Using SIESTA with LDA, we change the strain along [11-20] under uniaxial stress for WMoTe2Se2 (P3m1) until its effective hole mass lies within 0.01 mₑ of 1.13 mₑ. Relaxation of the structures had been done earlier, with rev-vdW-DF2. No setting other than -1.5, -0.75, 0, +0.75 and +1.5 % can be run.

A first calculation at +1.5 % yields 1.03 mₑ. The first run used an end setting of the range and its result was too low, so only settings on one side remain. The next is +0.75 %, which gives 1.07 mₑ.

The step was in the right direction but fell short. Continuing to 0 % gives 1.13 mₑ. That meets the target 1.13 mₑ within the tolerance. Search complete after three runs.